Volume per atom of Y2O3 (Ia-3) as a function of biaxial strain in the (001) plane

The question is which biaxial strain in the (001) plane brings the volume per atom of Y2O3 (Ia-3) to 15.71 Å³, within 0.03 Å³. It is answered with MACE-MPA-0 in MACE. The data set covers -1.2, 0, +1.2 and +2.4 % and no other settings.

The first run, at +1.2 %, gives 15.52 Å³.

So far the result is too low. We know that stretching a crystal usually gives it more volume. This points to +2.4 %, which gives 15.71 Å³.

This is close enough to 15.71 Å³. The search is complete.